Which of 11 crystals of space group I-4m2 has an effective hole mass of 0.708 mₑ, within 0.100 mₑ? I calculate the effective hole mass with HSE06 in VASP, one candidate at a time. The following table lists the band gap for every candidate, as known from earlier calculations.

| candidate | band gap (eV) |
|---|---|
| KLiHgTe2 | 1.3 |
| ZnBeTeSe | 2.5 |
| KLiCdTe2 | 2.2 |
| In3As2P | 0.7 |
| In2AgAsSe2 | 0.6 |
| KLiMgTe2 | 3.0 |
| Sc2AgAsSe2 | 1.9 |
| Al2AgAsSe2 | 1.9 |
| SiGeSn2O8 | 3.7 |
| Hf2SiGeO8 | 7.0 |
| Al3As2P | 2.1 |

Earlier results for crystals of space group I-4m2 show that those with a larger band gap mostly have a larger effective hole mass. I use this to guide my choice.

I begin the search with ZnBeTeSe and obtain an effective hole mass of 0.301 mₑ. That is too low, so I turn to a crystal with a larger band gap: KLiMgTe2, whose band gap is 3.0 eV. It gives 0.682 mₑ. So this is the crystal the search was after, and I stop here.